For Ga4As3P (P3m1), the question is which pressure gives a minimum direct gap of 0.68 eV within 0.02 eV. Each run is a PBE calculation in VASP 6.6.1. Calculations are available only at 0, 1.5, 3, 4.5 and 6 GPa.

Starting at 0 GPa, the run gives 0.42 eV. Because the first run, at the end of the range, gave too low a value, all remaining candidates lie on one side. The next is 3 GPa, with a result of 0.68 eV. This value is close enough to 0.68 eV, so no further runs are needed. Total: two runs.